The question is at which strain along [001] under uniaxial stress the transverse strain of Mg3Zn4CdO8 (Pm) reaches −0.622 %, within 0.060 %. We answer it with SevenNet-l3i5 calculations in SevenNet. We can only run the calculation at a fixed set of settings, namely -2, -1, +1 and +2 %.

Starting at −1 %, the result is 0.314 %.

The value so far is too high. We know that a crystal that is stretched in one direction usually shrinks across it, so the next setting should lie on the side that corrects this. That points to +1 %, which gives −0.314 %.

A linear estimate from the last two points puts the target near +2.0 %. So we go to +2 %, the closest available setting, and get −0.625 %.

This is close enough to the target of −0.622 %, and we can stop.